# Exercise: setting the density of MgSiO3 (Cmcm) by changing the biaxial strain in the (001) plane

Here the task is to tune the biaxial strain in the (001) plane until the density of MgSiO3 (Cmcm) is 4.219 g/cm³, within 0.010 g/cm³. The runs are done with PBEsol in VASP. Keep in mind that runs exist for -3, -2, -1 and 0 % only.

Starting at 0 %, we obtain 4.078 g/cm³.

The current value is too low. We know that stretching a crystal usually lowers its density. That points to -2 % as the next setting, and it gives 4.212 g/cm³. This lies within the tolerance of the target, so no further runs are needed.